Here we search 13 crystals that contain phosphorus for one whose mean nearest-neighbour distance comes to 2.3424 Å within 0.0300 Å. Calculations with revTPSS in VASP are run for one candidate at a time. Here are the candidates with their mean atomic mass, which is known in advance.

```
candidate   structure  mean atomic mass (u)
SiP2             Pa-3                 30.01
Ca3P2O8          R-3m                 23.86
Ca3Ag3As2P      P-62m                 69.41
Ga2PN            P3m1                 46.11
In4PN3          P-43m                 66.53
SrZn2P2         P-3m1                 56.07
GaIn2Sb2P       I-4m2                 95.64
B4BiP3           Amm2                 43.14
Al2In2AsP3       Amm2                 56.43
Al2SbP           P3m1                 51.67
In2AsP           P3m1                 83.88
Lu4Sb3P         Pm-3m                137.02
InBP2           P-4m2                 46.89
```

For crystals that contain phosphorus, earlier results show that the mean atomic mass and the mean nearest-neighbour distance mostly rise together, so that a higher mean atomic mass goes with a larger mean nearest-neighbour distance. We used this trend to pick the next candidate.

1. First we calculate SrZn2P2, which gives 2.5727 Å.
2. This is too high, so we next take a crystal with a lower mean atomic mass: B4BiP3, whose mean atomic mass is 43.14 u. It gives 1.9975 Å.
3. From a linear estimate based on the last two results, a mean atomic mass of about 50.89 u should reach the target. The best match left is Al2SbP, at 51.67 u, which gives 2.4558 Å.
4. A straight line through the last two results puts the target at a mean atomic mass of about 49.56 u. Of the candidates left, InBP2 comes nearest, with 46.89 u, and it gives 2.1750 Å.

In all, four runs were made. Read together with the rule behind the search, their results put the mean atomic mass of the wanted crystal between 46.89 u and 51.67 u. No remaining candidate has a mean atomic mass in that range, so the search ends without a result. The closest was Al2SbP, at 2.4558 Å.